Which of the crystals that contain zirconium has the wanted effective electron mass?

Among 12 crystals that contain zirconium, the one with an effective electron mass of 0.603 mₑ is to be found, to within 0.010 mₑ. The candidates are calculated one at a time in VASP with r2SCAN. For the relaxation of the crystal structures, which was done before these calculations, LDA had been used.

The minimum direct gap of each candidate is known from earlier calculations and is listed in the following table.

```json
[
  {"candidate": "Zr3HfO8", "structure": "C222", "minimum direct gap (eV)": 4.7},
  {"candidate": "ZrSnPb2O6", "structure": "R3m", "minimum direct gap (eV)": 3.5},
  {"candidate": "Ba2ZrSnO6", "structure": "P4/mmm", "minimum direct gap (eV)": 4.6},
  {"candidate": "ZrGe2SnO6", "structure": "P4/mmm", "minimum direct gap (eV)": 2.0},
  {"candidate": "ZrGeO4", "structure": "I-4m2", "minimum direct gap (eV)": 4.3},
  {"candidate": "ZrSnPb2O6", "structure": "P4mm", "minimum direct gap (eV)": 3.1},
  {"candidate": "BaZr2PbO6", "structure": "Cmmm", "minimum direct gap (eV)": 3.8},
  {"candidate": "BaZr2PbO6", "structure": "Pmm2", "minimum direct gap (eV)": 4.2},
  {"candidate": "BaSrZr2O6", "structure": "P4/mmm", "minimum direct gap (eV)": 4.1},
  {"candidate": "ZrTiCd2S2O4", "structure": "I4mm", "minimum direct gap (eV)": 1.5},
  {"candidate": "ZrGeO4", "structure": "Pmmn", "minimum direct gap (eV)": 1.9},
  {"candidate": "BaZr2PbO6", "structure": "Cm", "minimum direct gap (eV)": 4.4}
]
```

Among crystals that contain zirconium, a larger minimum direct gap has mostly been found together with a larger effective electron mass in earlier results. The search is guided by this rule.

First, ZrGeO4 (Pmmn) is calculated, and a value of 0.314 mₑ is found. The result lies below the target. For this reason BaZr2PbO6 (Pmm2) is taken next, as its minimum direct gap is larger (4.2 eV). A value of 0.679 mₑ is obtained. By a linear estimate through the last two points, a minimum direct gap of about 3.7 eV would be needed. Of the candidates not yet calculated, BaZr2PbO6 (Cmmm) comes nearest, at 3.8 eV, and its result is 0.605 mₑ. The crystal that was sought has thus been found.